# Target volume per atom of GaPO4 (P3_121): search over biaxial strain in the (0001) plane

The biaxial strain in the (0001) plane at which the volume per atom of GaPO4 (P3_121) comes to 14.0 Å³, within 0.1 Å³, is sought. Calculations were performed with PBE in VASP 6.6.1. No settings other than -2.4, -1.2, 0, +1.2 and +2.4 % were considered in the calculations.

First, a run at 0 % is performed, giving 13.6 Å³. The next run used +1.2 %, which gave 13.8 Å³. This setting was chosen on the side indicated by physics, since stretching a crystal usually gives it more volume and the preceding value was too low. The last two runs, joined by a straight line, place the target at about +2.4 %. At +2.4 %, the nearest setting available, 14.1 Å³ is obtained. This value lies within the tolerance, so the search was concluded after three runs.